The goal is an ionisation energy of 5.6 eV, within 0.1 eV. The candidates are 10 films with (11-20) faces. We calculate them one after the other with PBE, using GPAW.

For each candidate, the band gap is known from earlier work. Here are the values.

| candidate | crystal structure | film | band gap (eV) |
|---|---|---|---|
| MgZnSe2(11-20) | R3m | 8.3 Å | 2.235 |
| B2PN(11-20) | P3m1 | 7.2 Å | 1.026 |
| GaBSb2(11-20) | R3m | 4.1 Å | 0.907 |
| SiGe(11-20) | R3m | 13.9 Å, H-capped | 0.829 |
| Zr2Rh2BiSb(11-20) | R3m | 9.0 Å | 0.221 |
| Al2GaSbAs2(11-20) | P3m1 | 4.2 Å | 1.671 |
| AlBiO3(11-20) | R3c | 8.1 Å | 2.839 |
| GaP(11-20) | wurtzite | 3.9 Å | 2.030 |
| La2WO6(11-20) | R-3 | 9.6 Å | 2.972 |
| CsNaF2(11-20) | R-3m | 7.6 Å | 4.677 |

Among films with (11-20) faces, the ionisation energy is mostly higher where the band gap is larger. This is known from earlier results. We choose candidates with it in mind.

We start with Al2GaSbAs2(11-20). Its ionisation energy comes out as 5.3 eV. The value is below the target. So the next crystal should have a larger band gap. MgZnSe2(11-20) has 2.235 eV, and it gives 6.0 eV. A linear estimate from the last two results gives a band gap of about 1.913 eV. Among the crystals left, GaP(11-20) is nearest, at 2.030 eV. It gives 5.7 eV. This value is close enough to 5.6 eV. We have found our crystal.